# Crystals that contain oxygen: search for a crystal with the required elastic constant C12

Which of 12 crystals that contain oxygen has an elastic constant C12 of 63 GPa, within 4 GPa? Candidates were calculated one at a time using PBE in the unnamed code. Previously calculated volumes per atom of the candidates are listed below.

| candidate | structure | volume per atom (Å³) |
|---|---|---|
| Eu3CoO4 | Pm-3m | 14.8 |
| ZnCdO2 | P-4m2 | 14.4 |
| AlInO3 | R3m | 11.2 |
| AlGaCu2O4 | P-3m1 | 10.8 |
| Zn2AlGaIn2O8 | R3m | 11.9 |
| Sr2ZrRuO6 | P4/mmm | 13.5 |
| Ga2CdO4 | spinel | 11.9 |
| HfO2 | P4_2/nmc | 11.4 |
| TiO2 | P3_121 | 20.1 |
| TiO2 | P4_2/mnm | 10.7 |
| CaHf2PbO6 | P4/mmm | 14.2 |
| Ag2O | CdI2 type | 14.7 |

Among crystals that contain oxygen, earlier data showed volume per atom and elastic constant C12 mostly moving in opposite directions: a larger volume per atom usually meant a lower elastic constant C12. Candidates were picked accordingly.

Eu3CoO4 was calculated first. Its elastic constant C12 came out at 57 GPa. Since the value fell short of the target, ZnCdO2 was chosen for its smaller volume per atom of 14.4 Å³. The result was 64 GPa. This crystal fulfilled the target, 63 GPa, and the search ended after two runs.